**Which of the crystals that contain zirconium meets a set density of states near the Fermi level**

Among 11 crystals that contain zirconium, we look for a density of states near the Fermi level of 0.95 states/eV per atom within 0.03 states/eV per atom. Candidates are run one after another with r2SCAN+rVV10 in VASP. Prior to these calculations, each structure was relaxed using PBE.

The candidates and their known mean atomic masses are as follows.

```
candidate   structure  mean atomic mass (u)
ZrHfTi2Si4         Pm                    60
LaZrFe4Si4       C2/m                    57
ZrTi3Si4           Pm                    43
ZrTiGe2          Cmmm                    71
ZrSiTe         P4/nmm                    82
ZrHf3N4          Imm2                    85
Zr6Ga2Pt        P-62m                    98
ZrTaMn           Imma                   109
ZrPt        CsCl type                   143
Zr4Hf3Pb         Pmm2                   138
SrZrGa4Pd4       P4mm                    88
```

The choice is guided by earlier results for crystals that contain zirconium: where the mean atomic mass is higher, the density of states near the Fermi level is mostly higher as well.

1. The first candidate is LaZrFe4Si4, with a density of states near the Fermi level of 0.71 states/eV per atom.
2. Below target, so we choose a higher mean atomic mass. ZrHf3N4 (85 u) gives 0.24 states/eV per atom.
3. With ZrHf3N4, the value moved away from the target despite the rule of thumb. Since mean atomic mass does not settle it alone, the search continues. Since the result falls short, the next pick has a higher mean atomic mass: ZrPt at 143 u, yielding 0.96 states/eV per atom.

The search is therefore over: this crystal meets 0.95 states/eV per atom.